This section searches for the biaxial strain in the (001) plane that brings the density of MgSiO3 (Pbcn) to 3.074 g/cm³, to within 0.010 g/cm³, using LDA calculations in VASP 6.6.1. Runs are possible at -2.4, -1.2, 0, +1.2 and +2.4 %, and not at any setting in between.

Starting at 0 %, the calculation gives 3.181 g/cm³.

It is known that stretching a crystal usually lowers its density. As the value obtained so far is too high, the search moves to +2.4 %, and the result there is 3.077 g/cm³. This is within the tolerance of the target, so the search ends after two runs.